**Finding the biaxial strain in the (001) plane that gives ZrS2 (P2_1/c) the volume per atom I want**

Which biaxial strain in the (001) plane brings the volume per atom of ZrS2 (P2_1/c) to 19.51 Å³, within 0.04 Å³, can be answered with MACE-MPA-0+D3(BJ) calculations in MACE 0.3.16, and that is what was done here. Only -2.4, -1.2, 0, +1.2 and +2.4 % are available as settings for the runs.

At 0 %, the first result is 19.33 Å³.

The value so far is too low, and since stretching a crystal usually gives it more volume, the next setting to try is +2.4 %, which gives 19.76 Å³.

Drawing a straight line through the two most recent points puts the target near +1.0 %, so the next run is at +1.2 %, the closest setting available, and it yields 19.54 Å³.

This is close enough to the target of 19.51 Å³, and the search ends after three runs.